Which share of Cl replaced by I brings the volume per atom of CsAuCl3 (I4/mmm) to 38.13 Å³, within 0.50 Å³? Calculations with PBEsol in GPAW 26.7.0 can answer this. Runs are possible at 0, 33.3, 66.7, 83.3 and 100 % and at no other settings.

At 0 %, the calculation gives 28.92 Å³. Since the starting point was an extreme setting and the result was too low, the search can only move in one direction. The next candidate is 33.3 %, and it yields 33.57 Å³. A straight line through the last two runs reaches the target at about 66 %. The nearest available setting is 66.7 %, which gave 36.75 Å³. Drawing a straight line through the two most recent points puts the target near 81 %, so the next run is at 83.3 %, the closest setting available, and it yields 38.24 Å³. The result is within the tolerance, which ends the search after four runs.